Picking a crystal by its substitution energy among selenium-doped crystals

The goal: among 14 selenium-doped crystals, find a substitution energy of -0.449 eV. Within 0.100 eV is fine. The substitution energy comes from r2SCAN, run in VASP, candidate by candidate. First, the change in volume per atom of each candidate. These come from earlier calculations.

| candidate | crystal structure | defect | change in volume (%) |
|---|---|---|---|
| Al2GaSb3 | I-4m2 | Se-doped, cell of 30 atoms | -0.8 |
| LiMgP | half-Heusler | Se-doped, cell of 48 atoms | 0.5 |
| C | diamond | Se-doped, cell of 54 atoms | 4.4 |
| Ti8C5 | R-3m | Se-doped, cell of 26 atoms | 6.7 |
| NaCl | rock salt | Se-doped, cell of 32 atoms | 1.8 |
| TaSnS2 | P6_3/mmc | Se-doped, cell of 32 atoms | 0.8 |
| KIF4 | I4/mcm | Se-doped, cell of 24 atoms | -2.1 |
| InAs | zinc blende | Se-doped, cell of 32 atoms | 0.9 |
| Al4SbAs3 | P-43m | Se-doped, cell of 32 atoms | -1.8 |
| K4Na4AsPCl2 | Pm | Se-doped, cell of 24 atoms | -0.6 |
| MoP | WC type | Se-doped, cell of 36 atoms | 0.8 |
| Ga2PN | Cm | Se-doped, cell of 32 atoms | 1.5 |
| YIn3N4 | Pm-3m | Se-doped, cell of 32 atoms | 5.7 |
| AlB3Sb2P2 | Cmm2 | Se-doped, cell of 32 atoms | 2.2 |

For selenium-doped crystals, a larger change in volume per atom mostly goes with a higher substitution energy. That is what earlier results show. So it guides our choice.

1. Start with Se-doped TaSnS2. It comes out at 0.572 eV.
2. Above target. Next is Se-doped LiMgP, whose change in volume per atom is smaller, at 0.5 %. We get 0.177 eV.
3. That's above the target. We go for a smaller change in volume per atom: Se-doped K4Na4AsPCl2, with -0.6 %. Result: 0.576 eV.
4. That's the wrong way for Se-doped K4Na4AsPCl2, even though the rule of thumb said otherwise. So the change in volume per atom isn't everything. The search goes on. Since the value is too high, we pick a candidate with a smaller change in volume per atom. That is Se-doped Al2GaSb3, at -0.8 %, which yields 0.124 eV.
5. Too high. So next we want a smaller change in volume per atom. That's Se-doped Al4SbAs3, at -1.8 %. It gives -0.384 eV.

That is within the tolerance of the target. So we have found it, after five runs.